Using LDA in Quantum ESPRESSO, we look for the strain along [0001] under uniaxial stress at which MgCd3O4 (P3m1) has a transverse strain of 0.206 %, give or take 0.050 %. In this workflow the setting can take the values -1, -0.5, +0.5 and +1 % and nothing in between.

A first run at +0.5 % yields -0.225 %.

The current value is too low. Since a crystal that is stretched in one direction usually shrinks across it, the next setting has to lie on the side that corrects this, which is -1 %. It gives 0.462 %.

Drawing a straight line through the last two results, we expect the target near -0.44 %. We run the closest available setting, -0.5 %, and get 0.233 %.

The result is within the tolerance, which ends the search.